**The volume per atom of crystals that contain titanium and a search for a chosen value**

I tried to identify which of 12 crystals that contain titanium has a volume per atom matching 12.18 Å³ within 0.30 Å³. For this I ran PET-OMat-S calculations in UPET 0.3.1, one candidate at a time.

Since the mean atomic mass was already available for all candidates, I collected it in this table.

```
candidate    structure  mean atomic mass (u)
TiNb5W2C4           Pm                  77.3
Ti2FeNiSn2       P-4m2                  74.6
TiNbAl2Co4        Pmm2                  53.8
Sr3HfTi2O9      P4/mmm                  45.4
Ti2AlSb           Pmmm                  61.1
Ti2IrSi2        P4/mbm                  68.8
Ti2CrWC4          R-3m                  47.5
Ti3Co3Si2Ge      P-62m                  49.9
HfTiSi2         P2_1/m                  70.6
TiNi2Cu            R3m                  57.2
TiTaCrN3          P3m1                  53.8
Gd2Ti2O7         Fd-3m                  47.5
```

Among crystals that contain titanium, a higher mean atomic mass mostly goes with a larger volume per atom, according to earlier results. This helped me decide which candidate to try.

My first calculation was for TiNb5W2C4, with a result of 13.67 Å³. This was too high, so I chose a crystal with a lower mean atomic mass next: Ti2IrSi2, whose mean atomic mass is 68.8 u. It gave 14.77 Å³. For Ti2IrSi2, the value went in the wrong direction, which shows that the mean atomic mass alone does not decide the result. I kept on with the search. Since the result was above the target, I moved to a lower mean atomic mass and tried TiNi2Cu (57.2 u), which gave 12.35 Å³. This crystal matches the target of 12.18 Å³ within the tolerance, which ended my search.